# Finding the share of P replaced by As at which GaIn5P6 (Pm) reaches a target lattice parameter a

This section asks which share of P replaced by As gives GaIn5P6 (Pm) a lattice parameter a of 7.308 Å, within 0.010 Å, and answers it with LDA calculations in VASP 6.6.1. Calculations can be done at 0, 33.3, 50, 83.3 and 100 % and at no other setting.

A first calculation at 33.3 % yields 7.139 Å.

The result falls short of the target, and a single run gives no direction. A second run at 0 % yields 7.058 Å.

The wrong direction was taken in the last step, so 50 %, on the other side, is tried next. It yields 7.180 Å.

Moving in the same direction, since the last step did not go far enough, the next run at 83.3 % yields 7.271 Å.

A linear estimate from the last two runs puts the target at about 97 %. The nearest available setting, 100 %, gives 7.311 Å.

With this value the target of 7.308 Å is met, and no further run is needed.